### Screening of crystals that contain magnesium for a given longitudinal speed of sound

Among 11 crystals that contain magnesium, a crystal with a longitudinal speed of sound of 6.217 km/s, within 0.100 km/s, is sought. Candidates are calculated one after another with PBEsol, using GPAW. The table below gives the known mean atomic mass of every candidate.

```
candidate         structure  mean atomic mass (u)
CsMgSb               P4/nmm                    93
MgSe               wurtzite                    52
MgSnN2                 P3m1                    43
CaMgGe2O6               R-3                    31
Mg4ZrSnO8             F-43m                    31
MgCoF4                 Cmmm                    27
KMgF3      cubic perovskite                    24
LaMg2TaO6               R-3                    46
Mg2HfB6                R-3m                    32
MgAlSe2I               P2/m                    67
MgSe              rock salt                    52
```

Earlier results for crystals that contain magnesium show that those with a higher mean atomic mass mostly have a lower longitudinal speed of sound. This guides the choice of candidates.

1. For Mg4ZrSnO8, the first candidate, the result is 7.201 km/s.
2. The result lies above the target. Moving to a higher mean atomic mass, the next candidate is MgSnN2 (43 u), which gives 6.267 km/s.

This crystal is therefore the one sought, and the search ends here.